The question was at which pressure the density of ZnCO3 (R-3c) would reach 4.635 g/cm³, within 0.030 g/cm³, and we answered it with PBEsol calculations in Quantum ESPRESSO. Only the settings 0, 5, 10, 15 and 20 GPa are admissible for the calculations.

The first run, at 0 GPa, gave 4.462 g/cm³.

At this point the value was too low. We knew that pressure raises the density, so we moved to 5 GPa, which gave 4.630 g/cm³. This result was close enough to the target of 4.635 g/cm³, and the search ended after two runs.